For HfMoN2 (P-6m2), the biaxial strain in the (0001) plane giving a mean nearest-neighbour distance of 2.098 Å, to within 0.005 Å, was sought through a series of calculations with PBE in VASP 6.6.1. At no setting other than -4.5, -3, -1.5 and 0 % was a run possible.

The first run, at -3 %, gave 2.036 Å. The result up to this point was too low. Because stretching a crystal usually moves its atoms apart, the setting was changed to -1.5 %. This gave 2.068 Å. A straight line through the last two runs reached the target at about -0.1 %. The nearest available setting, 0 %, gave 2.099 Å. This met the tolerance, and the search stopped after three runs.

The runs described above are listed below in the order in which they were made.

```
strain (%)  mean nearest-neighbour distance (Å)
-3                                        2.036
-1.5                                      2.068
0                                         2.099
```